**Search over pressure for a target density in ZrSi2O6 (C222)**

For ZrSi2O6 (C222), the pressure was sought at which the density equals 2.606 g/cm³ to within 0.010 g/cm³, using UPET 0.3.1 with PET-OMat-S. The runs are restricted to the settings 0, 2, 4 and 8 GPa.

The first setting tested was 2 GPa, giving 2.628 g/cm³.

As the result is too high and pressure raises the density, the search was moved accordingly. With 0 GPa, 2.577 g/cm³ was obtained. Neither 0 GPa nor 2 GPa gives a result within the tolerance of the target, although 2.606 g/cm³ lies between the two. No further settings are available between them. The best result is 2.628 g/cm³, obtained with 2 GPa, and the target corresponds to about 1.1 GPa on a straight line between the two results.